**Search over biaxial strain in the (010) plane for the target density of Ti2NbN3 (Immm)**

This search looks for the biaxial strain in the (010) plane at which the density of Ti2NbN3 (Immm) comes to 6.64 g/cm³, within 0.02 g/cm³, using r2SCAN in VASP. Our setup supports runs at -3, -2, -1 and 0 % only.

We start at -3 % and obtain 6.73 g/cm³. The value so far is too high. Since stretching a crystal usually lowers its density, the search moves to -1 %, which gives 6.52 g/cm³. A straight line through the last two runs reaches the target at about -2.1 %. The nearest available setting is -2 %, which gives 6.63 g/cm³. That is within the tolerance, which ends the search after three runs.